The task is to find the strain along [010] under uniaxial stress that gives HfTi7Si8 (Cm) a mean nearest-neighbour distance of 2.454 Å within 0.001 Å. Each run is an LDA calculation in VASP 6.6.1. Runs are restricted to the following settings: -2.4, -1.6, -0.8 and 0 %.

At 0 %, the first calculation gives 2.459 Å. So far the value is too high. The next setting follows from the fact that stretching a crystal usually moves its atoms apart, which points to −0.8 %. Its result is 2.454 Å. That is within the tolerance, so the search stops here.